In this exercise, the biaxial strain in the (001) plane is varied until the strain normal to the plane of Al2Ru (I4/mmm) lies within 0.08 % of 0.41 %. The strain normal to the plane is calculated with optB88-vdW in SIESTA. The settings that can be run are -1, -0.5, +0.5 and +1 %, and nothing in between.

We start at +0.5 % and obtain -0.38 %. So far the result is too low, and it is known that a crystal that is stretched in a plane usually gets thinner across it. The search therefore continues with -1 % and obtains 0.83 %. From a linear estimate based on the last two runs, the target lies near -0.48 %. The closest setting we can use is -0.5 %, giving 0.40 %. This result lies within the tolerance, and the search ends here.